For TaNbAsP (Imm2), the biaxial strain in the (010) plane is changed until the density comes to 9.59 g/cm³, within 0.02 g/cm³. Method: SCAN. Program: GPAW. Runs are available only at -3.6, -2.4, -1.2 and 0 %.

First run: -1.2 %, giving 9.73 g/cm³. Current value: too high. It is known that stretching a crystal usually lowers its density. That points to 0 %, which gives 9.60 g/cm³. That is close enough to 9.59 g/cm³. Search done after two runs.